The task is to find the biaxial strain in the (001) plane that brings the volume per atom of Ba2ZrPbO6 (I4/m) to 15.001 Å³ within 0.020 Å³. I use PBEsol in VASP for each run. The settings available to me are -0.8, 0, +0.8 and +1.6 %, and nothing in between.

Starting at +1.6 %, I get 15.333 Å³. So far the value is too high. From physics, stretching a crystal usually gives it more volume. I therefore continue with +0.8 %, and the result is 15.170 Å³.

A straight line through the last two runs reaches the target at about -0.03 %. The nearest available setting is 0 %, which gives 15.011 Å³. That is close enough to the target of 15.001 Å³, and I stop.

All runs from the steps above are listed below in the order I made them.

```
strain (%)	volume per atom (Å³)
1.6	15.333
0.8	15.170
0	15.011
```